Tuning the pressure to reach a chosen maximum zone-centre phonon frequency without LO shift in Li2CuBi (Heusler)

The goal is a maximum zone-centre phonon frequency without LO shift of 440.6 cm⁻¹ for Li2CuBi (Heusler), within 5.0 cm⁻¹. We look for the pressure that gives it. The runs use PBEsol in VASP. There are runs at 0, 4, 8, 12 and 16 GPa. Those are the only settings we can use.

The search begins at 0 GPa, which gives 332.7 cm⁻¹.

At the extreme setting used first, the computed value is too low. The remaining settings lie on a single side, and 4 GPa is taken next. It gives 365.5 cm⁻¹.

Use the last two points for a linear estimate. That gives about 13.2 GPa. The available setting nearest to it is 12 GPa, with 416.2 cm⁻¹.

The last two runs define a straight line. That line reaches the target around 15.9 GPa. So we go to 16 GPa, which gives 440.0 cm⁻¹.

This meets the target 440.6 cm⁻¹ within the tolerance. No more runs are needed.